**Ti3Sn (Cu3Au type): determination of the biaxial strain in the (001) plane required for a specified strain normal to the plane**

We require the biaxial strain in the (001) plane that brings the strain normal to the plane of Ti3Sn (Cu3Au type) to 1.19 % (tolerance 0.30 %). Runs were made with VASP at the BEEF-vdW level. Calculations can only be run at the following settings: -1.6, -0.8, +0.8 and +1.6 %.

We began at -1.6 %, which gives 2.72 %. Because a crystal that is stretched in a plane usually gets thinner across it, a value that is too high points towards +0.8 %. That setting is run next and yields -1.44 %. A straight line through the last two runs reaches the target at about -0.72 %. The nearest available setting is -0.8 %, which gives 1.39 %. This is within tolerance of the target, so the search ends after three runs.